### Adjusting the biaxial strain in the (0001) plane to set the density of K5AgSe3 (P-62m)

Calculations at the PBE+D3(BJ) level in CP2K 2026.2 were used to locate the biaxial strain in the (0001) plane at which K5AgSe3 (P-62m) attains a density of 2.912 g/cm³, to within 0.009 g/cm³. Runs can be carried out only at -1.5, -0.75, 0, +0.75 and +1.5 %, with no intermediate settings.

Starting at −0.75 %, we obtain 2.888 g/cm³.

It is known that stretching a crystal usually lowers its density. As the value reached so far is too low, the search moves to the side this points to, where −1.5 % gives 2.933 g/cm³. No available setting reproduces 2.912 g/cm³ within the tolerance. The results for the neighbouring settings −1.5 % and −0.75 % enclose the target, and the one for −1.5 %, 2.933 g/cm³, comes closest. Interpolating linearly between them places the target at about −1.15 %.